**Finding the biaxial strain in the (001) plane that gives Mg5Cd2O7 (C2/m) a chosen volume per atom**

Target: a volume per atom of 10.81 Å³ for Mg5Cd2O7 (C2/m), within 0.02 Å³. The setting to vary is the biaxial strain in the (001) plane. All runs use PET-OMat-S in UPET 0.3.1. Settings are fixed in advance. They are -3, -2, -1 and 0 %, and runs are possible at these only.

A first calculation at 0 % gives 10.94 Å³. The value so far is too high. It is known that stretching a crystal usually gives it more volume. The next setting is therefore -2 %. It gives 10.67 Å³. A linear estimate from the last two runs points to about -1.0 %. The closest setting that can be used is -1 %. The result there is 10.80 Å³. The result meets the target of 10.81 Å³ within the tolerance. The search stops after three runs.

The runs above are summarized in the table below. They are listed in the sequence in which they were run.

| strain (%) | volume per atom (Å³) |
|---|---|
| 0 | 10.94 |
| -2 | 10.67 |
| -1 | 10.80 |